The minimum direct gap as a criterion for choosing among crystals that contain hafnium

Among 16 crystals that contain hafnium, one with a minimum direct gap of 3.4 eV, within 0.2 eV, is wanted. Calculations with r2SCAN in GPAW 26.7.0 treat one candidate at a time.

The formation energy of each candidate has been calculated before. The table that follows reports these results.

```
candidate      structure  formation energy (eV/atom)
SrHfFe2O6             R3                      -2.568
Zr2HfTiS8           C2/m                      -1.742
SrHfO3            P4/mbm                      -3.633
ZrHfGe2Se8          C222                      -0.643
HfPtSn2Se8          C2/m                      -0.669
HfGe5Pb4             I-4                       0.262
NaLaHf2O6          I-42m                      -3.496
MgHfN2          I4_1/amd                      -1.678
ZrHfSi2O8           Immm                      -3.075
ZrHf2TiO8             P2                      -3.619
HfCoBi      half-Heusler                      -0.351
HfAl2PbO6            R32                      -2.749
HfTiS4            P2_1/m                      -1.566
Hf3Si3N8            P31c                      -1.327
HfWSi2O8            Imm2                      -2.655
HfO2            P4_2/mnm                      -3.759
```

Among crystals that contain hafnium, a higher formation energy has in earlier results mostly gone together with a smaller minimum direct gap. The search draws on this tendency.

The first candidate is SrHfO3. Its minimum direct gap comes out as 4.5 eV. Too high a result points to a crystal with a higher formation energy. The choice is HfAl2PbO6, with -2.749 eV/atom. It yields 3.6 eV. The result falls within the tolerance around the target. This crystal is therefore the one looked for, found after two runs.